### Finding the share of Si replaced by As at which Ti2Si3Ge (C2) reaches a target lattice parameter b

Here is how I found the share of Si replaced by As at which Ti2Si3Ge (C2) has a lattice parameter b of 8.4013 Å, to within 0.0060 Å. All runs were done with PBE in Quantum ESPRESSO 7.5. I should add that I can only run the calculations at 0, 5.56, 8.33 and 16.67 % and at nothing in between.

My starting point was 16.67 %, and the result there was 8.4198 Å. Since the starting run sat at the extreme end of the range and its result was already too high, the search could only move the other way. I tried 8.33 % next and got 8.3901 Å. The search ended without a match. The target of 8.4013 Å lies between the results for the neighbouring settings 8.33 % and 16.67 %, but neither comes within the tolerance. 8.33 % is the closer one, giving 8.3901 Å. Interpolating linearly between the two, the target would be reached at about 11.5 %.